## Finding the pressure that gives Pd4SiGe3 (Pm) a chosen density

We want the density of Pd4SiGe3 (Pm) to come to 9.13 g/cm³, give or take 0.06 g/cm³, by changing the pressure. Each run is a calculation with PET-MAD-S 1.6 in UPET. Only the following settings are available for runs: 0, 5, 10 and 20 GPa.

Starting at 0 GPa, we find 8.79 g/cm³. Our current result is too low. We know that pressure raises the density, and this tells us to move to 10 GPa. There the value is 9.40 g/cm³. Drawing a straight line through the last two results, we expect the target near 5.6 GPa. We run at 5 GPa, the closest setting available, and obtain 9.12 g/cm³. The result at 5 GPa, 9.12 g/cm³, is close enough to 9.13 g/cm³, and we stop after three runs.